Our question concerns SiGe2SnO8 (Pmmm): what biaxial strain in the (001) plane brings its strain normal to the plane to -0.354 %, give or take 0.040 %? To find out, we run MACE-MPA-0 calculations in MACE 0.3.16. The calculations in this exercise can only be run at the following settings: -1.5, -0.75, +0.75 and +1.5 %.

The first calculation, at -0.75 %, yields 0.192 %.

Our current result is too high, and we know that a crystal that is stretched in a plane usually gets thinner across it. This tells us which side of the range to search, and the next run, with +0.75 %, gives -0.189 %.

Fitting a straight line through the last two runs, we expect the target at about +1.40 %, so the next run is at +1.5 %, the nearest possible setting. It gives -0.372 %.

At +1.5 % the result of -0.372 % lies within the tolerance, and after three runs the search is complete.